Target: band gap equal to 3.769 eV within 0.100 eV, among 11 crystals of space group I-42d. Method GAM, code VASP 6.6.1, one candidate per run.

The table lists the mean nearest-neighbour distance for each candidate, from previous calculations.

| candidate | mean nearest-neighbour distance (Å) |
|---|---|
| GeO2 | 1.75 |
| CuPN2 | 1.78 |
| MgPbP2 | 2.58 |
| MgSiN2 | 1.84 |
| MgSiP2 | 2.32 |
| BeSiN2 | 1.76 |
| SnO2 | 1.96 |
| Ga2SiS | 2.43 |
| AgPN2 | 1.86 |
| SiSn3 | 2.81 |
| NaPN2 | 1.84 |

For crystals of space group I-42d, previous results show a trend: larger mean nearest-neighbour distance, mostly smaller band gap. The choice of candidates follows it. Starting with MgSiP2, the band gap comes out as 1.843 eV. Too low. Moving to a smaller mean nearest-neighbour distance, I ran MgSiN2 (mean nearest-neighbour distance 1.84 Å) and got 3.768 eV. This crystal meets the target within the tolerance. Total: two runs.